At which biaxial strain in the (11-20) plane does the band gap of SiC (P6_3mc) reach 1.884 eV, within 0.010 eV? We answer this with a series of LDA calculations in SIESTA. The calculations start from structures that had already been relaxed with PBEsol. Because the runs could be performed only at 0, +0.8, +1.6 and +2.4 %, the search for the wanted value is restricted to these settings.

The first run, at 0 %, gives 1.971 eV. With the first run at a limit of the range and its value too high, the search could move in one direction only. It turned next to +0.8 %, and the result was 1.879 eV. The result falls within the tolerance, which ends the search after two runs.